## GaInP2 (P3m1): adjusting the biaxial strain in the (0001) plane to match a given density

We want the biaxial strain in the (0001) plane that brings the density of GaInP2 (P3m1) to 4.52 g/cm³, with a tolerance of 0.01 g/cm³. To find it, we run calculations with GFN1-xTB in tblite 0.8.0 at several settings. Only the settings -4.5, -3, -1.5 and 0 % are open to us, so we work with these.

At 0 %, the first calculation gives 4.24 g/cm³. With the result too low, we use a piece of physics: stretching a crystal usually lowers its density. That puts the next setting at -1.5 %, and the calculation gives 4.33 g/cm³.

A straight line through the last two runs reaches the target at about -4.7 %. The nearest available setting is -4.5 %, and it gives 4.52 g/cm³. That is within the tolerance of the target, so no further runs are needed.